Task: find, among 9 crystals of space group Cm, a crystal whose effective hole mass is 0.17 mₑ (tolerance 0.02 mₑ). Method: TASK, program: GPAW, one candidate per run. The structures used here are those relaxed with r2SCAN.

For each candidate, the band gap is already available from previous calculations:

```
candidate      band gap (eV)
ZrSi2Ge4SnO16          3.650
Cd4TeSe2S              1.758
Mg2ZnCd2Se2S3          3.217
Ge3C5                  1.223
GeSnC2                 2.552
SnPb5Se3S3             1.117
GaAuHg2Se3S            0.497
Zn4TeSe2S              2.485
Ge4Sn3Te6Se            0.593
```

Within crystals of space group Cm, earlier results show that candidates with a larger band gap mostly have a larger effective hole mass. The next candidate is chosen accordingly.

The first candidate is GeSnC2. Its effective hole mass comes out at 0.35 mₑ.

Since the value exceeds the target, we move to a smaller band gap and take Cd4TeSe2S, whose band gap is 1.758 eV. The result is 0.36 mₑ.

The rule of thumb fails for Cd4TeSe2S, whose result moved away from the target. So the band gap is not sufficient as a guide, and the search proceeds. Since the value exceeds the target, we move to a smaller band gap and take Ge3C5, whose band gap is 1.223 eV. The result is 0.42 mₑ.

Against expectation, Ge3C5 moved the result away from the target. The band gap alone does not determine the outcome. The search goes on. To lower the result, GaAuHg2Se3S is taken next, with a smaller band gap of 0.497 eV. It gives 0.16 mₑ.

This is the crystal that was looked for. The search took four runs.